Among 16 crystals that contain aluminium, a crystal with a minimum direct gap of 4.6 eV ± 0.1 eV is sought. Candidates are calculated one by one with PBEsol in VASP. The candidates and their formation energy, taken from earlier calculations:

| candidate | structure | formation energy (eV/atom) |
|---|---|---|
| ScAlCO | P6_3mc | -1.782 |
| Al3AsP2 | Imm2 | -0.525 |
| Al2In2Sb3P | Pmm2 | -0.134 |
| YAlB2N4 | P3m1 | -0.729 |
| AlIn2AsN4 | I-4 | -0.077 |
| ScAlGa4In2S12 | P1 | -0.784 |
| Al3Ga2P5 | Cm | -0.503 |
| AlGaIn2O6 | P-6m2 | -2.101 |
| AlGa4SbAs4 | I-4m2 | -0.278 |
| KAlSiO4 | P6_3 | -2.858 |
| AlGa3SbP3 | Pmm2 | -0.323 |
| AlBiO4 | P6_3mc | -1.396 |
| Sc2AlN3 | I-4m2 | -1.572 |
| Al4Ga4SbAs7 | Pm | -0.334 |
| LaAlO3 | P-3m1 | -2.792 |
| AlCuSe2 | I-42d | -0.605 |

Trend for crystals that contain aluminium from earlier results: higher formation energy, mostly smaller minimum direct gap. The search follows this trend.

The search begins with Al3AsP2, for which the calculated minimum direct gap is 1.4 eV.

Since the result falls short of the target, the search turns to KAlSiO4, whose formation energy is lower, at -2.858 eV/atom. Its result is 4.6 eV.

This crystal satisfies the tolerance for the target value 4.6 eV, which ends the search after two runs.